**Finding the biaxial strain in the (001) plane that gives Si2GeO6 (C222) a chosen density**

At which biaxial strain in the (001) plane does the density of Si2GeO6 (C222) reach 2.91 g/cm³, within 0.01 g/cm³? Calculations with PET-OMAD-S+D3(BJ) in UPET 0.3.1 answer this. The search is limited to the settings -2, -1, 0, +1 and +2 %, since runs are possible there and nowhere else.

Starting at 0 %, the calculation gives 2.86 g/cm³. So far the result is too low. It is known that stretching a crystal usually lowers its density. This points to -1 % as the next setting, which gives 2.88 g/cm³.

By a linear estimate from the last two runs, the target lies at about -2.5 %. The next run uses the nearest setting, -2 %, and gives 2.90 g/cm³. This result is close enough to the target, so no further run is needed.

The runs above are gathered in one table, in the order of calculation.

| strain (%) | density (g/cm³) |
|---|---|
| 0 | 2.86 |
| -1 | 2.88 |
| -2 | 2.90 |